# Tuning the share of Sn replaced by Si to reach a chosen lattice parameter a in Sn (I4_1/amd)

Which share of Sn replaced by Si brings the lattice parameter a of Sn (I4_1/amd) to 5.14 Å? We accept anything within 0.06 Å. To find out, we run PBE in GPAW. Nothing between the listed points is computed. The available settings are 0, 12.5, 50, 75 and 100 %.

The first run is at 50 %. It gives 5.36 Å. Too high. With only one point, the direction is unclear. A second run at 12.5 % gives 5.83 Å.

Use the last two points for a linear estimate. That gives about 68 %. The available setting nearest to it is 75 %, with 5.11 Å. That result falls inside the tolerance. The search ends here, with three runs in total.

Every run described above is in the next table. The rows follow the order of the runs.

```
share replaced (%)	a (Å)
50	5.36
12.5	5.83
75	5.11
```